Screening crystals of three elements for a target maximum zone-centre phonon frequency without LO shift

Which of 13 crystals of three elements has a maximum zone-centre phonon frequency without LO shift of 199 cm⁻¹, within 20 cm⁻¹? The maximum zone-centre phonon frequency without LO shift is calculated with PET-MAD-S 1.6 in UPET 0.3.1, one candidate at a time. Previously calculated values of mean nearest-neighbour distance are as follows.

| candidate | mean nearest-neighbour distance (Å) |
|---|---|
| Al2PN (P4/mmm) | 2.2889 |
| Cd3HgSe4 (P-43m) | 2.6604 |
| Cu2AuSn (F-43m) | 2.7437 |
| GaInS3 (R32) | 2.4775 |
| AlRe2B2 (Cmmm) | 2.1068 |
| Al3PN4 (P3m1) | 1.8567 |
| AlIn6P7 (R3m) | 2.5110 |
| W3MoSi8 (Cmmm) | 2.5873 |
| BaCa2Sb2 (P-3m1) | 3.2441 |
| Zn6Sb3As (R-3m) | 2.5895 |
| Ti2ZnSi (Pmmm) | 2.7315 |
| LuSc2F9 (Cmmm) | 2.0248 |
| Ge5Pb4C (R3m) | 2.4747 |

As a guide, earlier data on crystals of three elements show that the maximum zone-centre phonon frequency without LO shift is mostly lower for those whose mean nearest-neighbour distance is larger. Candidate 1 is Cd3HgSe4, and the result is 176 cm⁻¹. Since the value falls short of the target, a crystal with a smaller mean nearest-neighbour distance is chosen next. This is Zn6Sb3As, at 2.5895 Å, which gives 190 cm⁻¹. The result agrees with the target of 199 cm⁻¹ within the tolerance. The search ends with this crystal.